## Selecting a crystal by transverse speed of sound from among crystals that contain vanadium

Among 10 crystals that contain vanadium, we look for one whose transverse speed of sound lies within 0.080 km/s of 2.697 km/s. The calculations use VASP 6.6.1 at the PBEsol level, one candidate at a time. For reference, the table below lists the volume per atom of every candidate, taken from earlier calculations.

| candidate | structure | volume per atom (Å³) |
|---|---|---|
| V3Co | Pm-3n | 12.1 |
| MgV2O6 | C2/m | 13.2 |
| VIr3 | Cu3Au type | 13.7 |
| VInCd2O6 | C2/m | 11.6 |
| TaV | CsCl type | 15.4 |
| Rb3VO8 | I-42m | 15.7 |
| HfV2CN2 | I4/mmm | 9.8 |
| VGa3O7 | R3m | 12.0 |
| Ta2VN3 | P-6 | 10.5 |
| VWGe | I4mm | 14.2 |

For crystals that contain vanadium, earlier calculations indicate that a lower transverse speed of sound mostly accompanies a larger volume per atom. The candidates are ranked accordingly.

For the first candidate, VIr3, the result is 3.535 km/s. The result lies above the target. We therefore move to a larger volume per atom and try TaV (15.4 Å³), which gives 2.017 km/s. A linear estimate from the last two results suggests a volume per atom of roughly 14.6 Å³. The nearest remaining candidate is VWGe, at 14.2 Å³, which yields 2.727 km/s. With this result inside the tolerance, the crystal sought has been found.